**Finding the pressure at which ZrNbV2Si4 (Pmm2) reaches a wanted volume per atom**

At which pressure does the volume per atom of ZrNbV2Si4 (Pmm2) reach 14.159 Å³, within 0.050 Å³? We answer this with r2SCAN calculations in VASP 6.6.1. Runs can be performed at 0, 4, 8 and 12 GPa, but not at any intermediate setting.

At 4 GPa, the first result is 14.765 Å³. Because pressure lowers the volume per atom, a value that is too high points toward 8 GPa. That run gives 14.431 Å³. By a linear estimate the target lies near 11.3 GPa. The nearest setting we can use is 12 GPa, which gives 14.132 Å³. This lies within the tolerance, which completes the search.